Task: find the strain along [1-100] under uniaxial stress that gives AlAgS2 (P3m1) a minimum direct gap of 1.857 eV, within 0.004 eV. The answer comes from PBE+D3(BJ) calculations done in CP2K 2026.2. A run can be set up at -1, 0, +1 and +2 %, but not at any other setting.

The first run, at +1 %, gives 1.840 eV.

The value is too low. With only one run the direction is unknown, so the next run is at 0 %. It gives 1.817 eV.

Drawing a straight line through the last two results puts the target near +1.7 %. The next run is at +2 %, the nearest setting available, and gives 1.855 eV.

That lies within the tolerance around the target of 1.857 eV. The search stops here.